# A target elastic constant C12 among crystals with the Heusler structure

Out of 16 crystals with the Heusler structure, one with an elastic constant C12 of 144.8 GPa is sought, within 7.0 GPa. Each candidate is calculated in turn with PBEsol in VASP. The table below gives the volume per atom of every candidate, taken from earlier calculations.

| candidate | volume per atom (Å³) |
|---|---|
| MnNi2Ge | 11.682 |
| LiAg2Ge | 15.631 |
| LuInPd2 | 18.123 |
| CaCdPd2 | 18.358 |
| TiCo2Sn | 13.525 |
| MnNi2Sn | 13.249 |
| MgNi2Sn | 14.143 |
| Zn2AgAu | 15.196 |
| AlRu2W | 13.985 |
| CrAlFe2 | 10.953 |
| MnCoSn2 | 15.702 |
| NaLi2Pb | 20.936 |
| InAg2Ge | 18.950 |
| TiAlRu2 | 13.672 |
| CsNa2P | 26.543 |
| HfVFe2 | 13.112 |

Previous results for crystals with the Heusler structure suggest a link: a larger volume per atom mostly comes with a lower elastic constant C12. The choice of candidates follows this.

First comes NaLi2Pb, with an elastic constant C12 of 17.8 GPa. The value lies below the target, so the next candidate needs a smaller volume per atom. HfVFe2, with 13.112 Å³, gives 145.5 GPa. This is the crystal the search was aiming for.